Crystals of space group P6/mmm: locating a crystal with a prescribed density

We searched 11 crystals of space group P6/mmm for a crystal whose density equals 4.4 g/cm³ to within 0.3 g/cm³, calculating one candidate at a time with rSCAN in VASP.

For all candidates, the mean atomic mass had been determined previously. The values are listed below.

```
candidate  mean atomic mass (u)
NbB2                         38
YP2                          50
TiB2                         23
TaB2                         68
YGa2                         76
LaCu5                        76
SrPt5                       177
MoB2                         39
YRh5                        101
VB2                          24
FeSn                         87
```

Candidates were selected using the trend found earlier for crystals of space group P6/mmm: a higher mean atomic mass mostly came with a higher density. A first calculation for YGa2 yielded a density of 6.1 g/cm³. As the last result was too high, the search moved to a lower mean atomic mass and took YP2 (50 u), giving 4.5 g/cm³. This crystal was therefore the one sought, and the search ended.